### Finding the strain along [100] under uniaxial stress at which MnFeCo2Ni4 (Pmm2) reaches a target transverse strain

Here the strain along [100] under uniaxial stress is varied until the transverse strain of MnFeCo2Ni4 (Pmm2) comes to 0.539 %, allowing 0.080 % either way. Each run is an MEAM calculation in LAMMPS. Runs can be set up at -2, -1, +1 and +2 %, but not at any setting other than these.

The first run, at +2 %, gives −0.709 %. Here it helps to recall that a crystal that is stretched in one direction usually shrinks across it. The value is currently too low, so the next run uses +1 % and gives −0.360 %. From a straight line through the two most recent results, the target should be at about −1.6 %. The run at −2 %, as close as possible to that, gives 0.770 %. The linear estimate from the last two runs is about −1.4 %. The nearest setting I can use is −1 %, and it gives 0.379 %. The search ends without a match. Settings −2 % and −1 % are neighbours, and their results bracket 0.539 %, yet both fall outside the tolerance. Of the two, −1 % comes closest at 0.379 %. Interpolating linearly between them puts the target at roughly −1.4 %.

Here are all the runs described above, in the order they were made:

```
strain (%)  transverse strain (%)
2                          −0.709
1                          −0.360
−2                          0.770
−1                          0.379
```